For GeO2 (P3_121), the task is to tune the biaxial strain in the (0001) plane until the maximum zone-centre phonon frequency without LO shift is 946.72 cm⁻¹ to within 0.60 cm⁻¹. The calculations were done with r2SCAN in the unnamed code. For reference, the setup only allows runs at -3, -1.5, 0, +1.5 and +3 %.

The first setting tried is 0 %, which gives 944.15 cm⁻¹. The value is below the target, but a single run doesn't show the direction. A second run at -1.5 % gives 941.23 cm⁻¹.

Going by a straight line through the previous two points, the target should be near +1.3 %. At +1.5 %, the nearest setting on offer, the result is 946.97 cm⁻¹. This one is inside the tolerance, which ends the search.